This report covers a search for the biaxial strain in the (0001) plane that gives GaInN2 (R3m) a volume per atom of 14.12 Å³ within 0.02 Å³, based on revPBE+D3 calculations in SIESTA 5.4.2. No settings other than 0, +0.75, +1.5 and +2.25 % can be run.

Starting at 0 %, the result is 13.82 Å³. Status: the value is too low. It is known that stretching a crystal usually gives it more volume. Setting +0.75 % lies on the side this indicates, and its result is 13.97 Å³.

A straight line through the last two runs reaches the target at about +1.50 %. The nearest available setting, +1.5 %, gives 14.12 Å³. This is within tolerance of the target, and the search ends.